## Step by step: matching a target elastic constant C11 among crystals with the wurtzite structure

Which of these 10 crystals with the wurtzite structure has an elastic constant C11 of 92 GPa, to within 7 GPa? To find out, we calculate the elastic constant C11 for one candidate at a time, using PET-MAD-S 1.6+D3(BJ) in UPET 0.3.1.

Before we begin, it helps to look at the mean nearest-neighbour distance of each candidate. The values come from earlier calculations and are shown below.

```
candidate,mean nearest-neighbour distance (Å)
InN,2.15
MgTe,2.78
GaN,1.94
ZnTe,2.63
HgTe,2.83
CdTe,2.82
AlAs,2.45
BeTe,2.44
GaP,2.35
GaAs,2.44
```

Earlier results for crystals with the wurtzite structure show that those with a larger mean nearest-neighbour distance mostly have a lower elastic constant C11. We can use this to guide our choice among the candidates.

First we take GaP, for which the elastic constant C11 is 157 GPa.

To bring the value down, a crystal with a larger mean nearest-neighbour distance is needed. ZnTe, with a mean nearest-neighbour distance of 2.63 Å, gives 84 GPa.

Too low, so next comes AlAs with a smaller mean nearest-neighbour distance of 2.45 Å, giving 131 GPa.

The search has now run its course without finding the crystal it was looking for. Based on the results and the rule we followed, the mean nearest-neighbour distance of that crystal should lie between 2.45 Å and 2.63 Å. The remaining candidates all lie outside this range. For reference, the closest result was that of ZnTe, at 84 GPa.